For SnO2 (Pbcn), the share of Sn replaced by Si is sought at which a band gap of 7.00 eV is obtained, with a tolerance of 0.40 eV. All runs were carried out with HSE06@PBE in GPAW 26.7.0. The crystal structures were relaxed beforehand with r2SCAN. Runs can be carried out at 0, 25, 50, 75 and 100 % and at no other settings.

Starting at 50 %, the calculation yields 4.49 eV. With the value too low and the direction of change not yet known, a second setting, 25 %, is tried. This gives 3.58 eV.

The result moved away from the target, and the search is continued in the opposite direction at 75 %, where 5.84 eV is obtained. The change moved the result towards the target without reaching it, so the setting is advanced further to 100 %. This gives 7.89 eV. Between the neighbouring settings 75 % and 100 %, the calculated values enclose the target of 7.00 eV, yet neither is close enough to it. Of the two, 100 % is closer, giving 7.89 eV. The target is estimated by linear interpolation to be reached near 89 %.

In the following table, every run described above is reported in the order of execution.

| share replaced (%) | band gap (eV) |
|---|---|
| 50 | 4.49 |
| 25 | 3.58 |
| 75 | 5.84 |
| 100 | 7.89 |